Finding a crystal with a target change in volume per atom among point defects in crystals that contain molybdenum

The task is to find, among 9 point defects in crystals that contain molybdenum, a crystal with a change in volume per atom of -0.46 % within 0.08 %. We calculate one candidate after another with PET-OMat-S+D3(BJ), using UPET 0.3.1. From earlier calculations, I already know the distance to the site's neighbours of every candidate:

```
candidate  crystal structure                                                                defect  mean distance to neighbours (Å)
WMoO4                  P-6m2                                            Sc-doped, cell of 24 atoms                           2.1073
WMoSe4                 P-6m2  Bi-doped, +2.4% biaxial strain in the (0001) plane, cell of 24 atoms                           2.8049
WMoTe2S2                P3m1                                                              8.33% Cl                           2.5260
WMoSeS3                 P3m1                                            Bi-doped, cell of 36 atoms                           2.8766
MoSe2               P6_3/mmc    Al-doped, +3% biaxial strain in the (0001) plane, cell of 24 atoms                           2.5596
W2Mo2TeS7               P3m1                                            Sb-doped, cell of 36 atoms                           2.6033
WMoS4                  P-3m1                                             V-doped, cell of 48 atoms                           2.3486
CsMo3S3               P6_3/m                                            Ru-doped, cell of 28 atoms                           2.5977
WMoTe2Se2               P3m1                                            Nb-doped, cell of 24 atoms                           2.6702
```

To choose the next candidate, I rely on earlier results for point defects in crystals that contain molybdenum: those with a larger distance to the site's neighbours mostly have a larger change in volume per atom.

The first candidate is Bi-doped WMoSeS3, and its change in volume per atom is 1.22 %. Because the result is too high, we move to a smaller distance to the site's neighbours and choose Al-doped MoSe2 (2.5596 Å). Its result is -0.44 %. The search stops here, after two runs, because this crystal meets the target closely enough.